**Candidates among crystals of four elements for a required shear modulus**

Among 10 crystals of four elements, a crystal with a shear modulus of 35.21 GPa (tolerance 3.00 GPa) is sought. Candidates are calculated one after the other with SevenNet-0 using SevenNet. The table below lists the candidates together with their formation energy, as obtained in earlier calculations.

```
candidate	formation energy (eV/atom)
BaNaTi2O6 (P4/mmm)	-2.69
Sr3HfSn2O9 (P4/mmm)	-2.62
Co3NiSiGe (P3m1)	-0.34
TiAl8CoCu2 (P422)	-0.27
MgZnSi4O10 (Amm2)	-2.43
Y2ScAlO6 (P-6m2)	-3.42
InNiCuSb (P2_1)	-0.09
Ti4CrFe2Cu (R3m)	-0.29
Ba2TiPbO6 (P4/mmm)	-2.40
Al8NiCuIr2 (C222)	-0.58
```

The choice is guided by earlier results for crystals of four elements, in which the shear modulus is mostly lower where the formation energy is higher. Starting with Al8NiCuIr2, the result is 12.12 GPa. Too low a value calls for a lower formation energy, and MgZnSi4O10, with -2.43 eV/atom, is calculated next, yielding 76.47 GPa. The value exceeds the target. Next, Ba2TiPbO6 is chosen for its higher formation energy (-2.40 eV/atom), and 75.74 GPa is obtained. On the basis of the results obtained and the rule by which the search was guided, the wanted crystal is expected to have a formation energy between -2.40 eV/atom and -0.58 eV/atom. No untried candidate falls within this range, and the search is therefore closed without a match. The closest result, 12.12 GPa, was obtained for Al8NiCuIr2.